In this part I wanted to find out at which pressure the lattice parameter b of ZnGa6SiN8 (Pm) reaches 3.110 Å, within 0.003 Å. To answer this I ran calculations with PET-OMat-S in UPET. The settings available to me were 0, 3, 6, 9 and 12 GPa, and no others.

The first calculation was at 0 GPa, and the result was 3.174 Å. The value so far was too high. Since pressure usually shortens the lattice parameters, I moved to 3 GPa, which gave 3.156 Å.

A linear estimate from the last two runs put the target at about 10.7 GPa. I could not use that value exactly, so I ran 12 GPa instead and obtained 3.109 Å. I reached the target at 12 GPa with a value of 3.109 Å, after three runs.